# Locating a crystal with a specified band gap among crystals that contain scandium

Which of the 11 crystals that contain scandium has a band gap of 1.322 eV, to within 0.100 eV? The band gap is calculated for one candidate at a time with PBEsol in the unnamed code.

For reference, the table below lists the volume per atom of every candidate, taken from earlier calculations.

| candidate | volume per atom (Å³) |
|---|---|
| ScGaCu2S4 (I-42m) | 19.216 |
| Sc4InN5 (Immm) | 11.433 |
| Gd3YSc4O12 (Pm) | 12.236 |
| Sc2Cl3F3 (P-6m2) | 15.478 |
| YSc2In2N5 (C2/m) | 12.344 |
| MgSc3O (Pm-3m) | 17.527 |
| LuScAl2O6 (I-42m) | 9.546 |
| ScRh6Te2C2 (Pm) | 15.072 |
| Sc2AlInN4 (Cm) | 10.824 |
| ScGa2InO6 (P1) | 11.975 |
| ScAlIn4As6 (P3m1) | 27.195 |

The choice of candidate is guided by earlier results for crystals that contain scandium: in these, the volume per atom and band gap mostly move in opposite directions, so a larger volume per atom points to a smaller band gap.

For the first candidate, Gd3YSc4O12, the result is 3.352 eV. Since the value is too high, ScGaCu2S4 is tried next because of its larger volume per atom of 19.216 Å³. Its result is 1.047 eV. A linear estimate from the last two results suggests a volume per atom of roughly 18.383 Å³. The nearest remaining candidate is MgSc3O, at 17.527 Å³, which yields 0.000 eV. The rule of thumb fails for MgSc3O, whose result lies further from the target. The volume per atom alone does not decide the outcome, and the search carries on. Since the value is too low, YSc2In2N5 is tried next because of its smaller volume per atom of 12.344 Å³. Its result is 1.362 eV. The value is close enough to 1.322 eV, so this is the crystal required.